### Candidates among films with (100) faces for a wanted work function

The target was a work function of 4.502 eV, within 0.060 eV. The candidates were 15 films with (100) faces. I calculated one at a time, with PBE in GPAW 26.7.0. Earlier calculations give the mean nearest-neighbour distance for each candidate:

| candidate | crystal structure | film | mean nearest-neighbour distance (Å) |
|---|---|---|---|
| YPt2Si2(100) | P4/nmm | 8.4 Å | 2.53 |
| MnGaGe(100) | P4/nmm | 3.9 Å | 2.52 |
| TaAsP(100) | C2/m | 16.1 Å | 2.56 |
| RuTeSe(100) | Pmn2_1 | 3.9 Å | 2.40 |
| Ta3B2(100) | P4/mbm | 6.2 Å | 2.14 |
| BaZn2Ga2(100) | P4/nmm | 9.0 Å | 2.80 |
| BaAl4(100) | I4/mmm | 11.4 Å | 2.86 |
| LaYAlGe2Sn(100) | – | 10 Å, La at the surface | 2.90 |
| MnP(100) | Pnma | 10.4 Å | 2.29 |
| TiSi2(100) | Fddd | 3.6 Å | 2.46 |
| Cu2Sb(100) | P4/nmm | 4.0 Å | 2.53 |
| PdPtGe2(100) | Pmn2_1 | 5.5 Å | 2.49 |
| CrGeTe2(100) | Pnnm | 13.6 Å | 2.81 |
| NbV(100) | Cmmm | 9.6 Å | 2.60 |
| PdPtF8(100) | C2 | 10.1 Å | 1.92 |

Earlier results help here. For films with (100) faces, those with a larger mean nearest-neighbour distance mostly show a smaller work function. So the mean nearest-neighbour distance guides the search. The first candidate was MnGaGe(100). Its work function came out at 4.390 eV. The result was below the target. So I went to a smaller mean nearest-neighbour distance and chose PdPtGe2(100) (2.49 Å). That gave 4.528 eV. That matches 4.502 eV within the tolerance. This is the one. It took two runs.